### Screening crystals of space group I4/mmm that contain oxygen for a chosen value of elastic constant C44

Which of the 13 crystals of space group I4/mmm that contain oxygen has an elastic constant C44 of 40.43 GPa, within 3.00 GPa? We calculate the elastic constant C44 of one candidate after another with SevenNet-0 in SevenNet. The following table gives the mean nearest-neighbour distance of every candidate, as found in earlier calculations.

| candidate | mean nearest-neighbour distance (Å) |
|---|---|
| CaZn2O3 | 2.116 |
| Ca2Eu2As2O | 2.648 |
| Ce2AsO2 | 2.517 |
| Ca3Ru2O7 | 2.081 |
| Sr4Bi2O | 2.892 |
| Sr4As2O | 2.760 |
| La2Cu2PbO6 | 2.144 |
| Mg6HgO7 | 2.097 |
| Ba2NbO4 | 2.253 |
| Mg6CdO7 | 2.103 |
| CaLa2Cu2O6 | 2.119 |
| Mg6ZnO7 | 2.124 |
| Sb2SeO2 | 2.451 |

Earlier results for crystals of space group I4/mmm that contain oxygen show that those with a larger mean nearest-neighbour distance mostly have a lower elastic constant C44, and we use this to guide the choice of the next candidate.

1. The search starts with Ba2NbO4, for which the result is 33.39 GPa.
2. The result is too low, so we pick La2Cu2PbO6, which has a smaller mean nearest-neighbour distance of 2.144 Å. Its calculation gives 17.21 GPa.
3. This goes against the rule of thumb, since La2Cu2PbO6 lands further from the target. Other things than the mean nearest-neighbour distance matter too, and the search carries on. Since the result is below the target, we turn to a crystal with a smaller mean nearest-neighbour distance, namely Ca3Ru2O7 (2.081 Å). It gives 41.12 GPa.

This crystal satisfies the target of 40.43 GPa, which ends the search.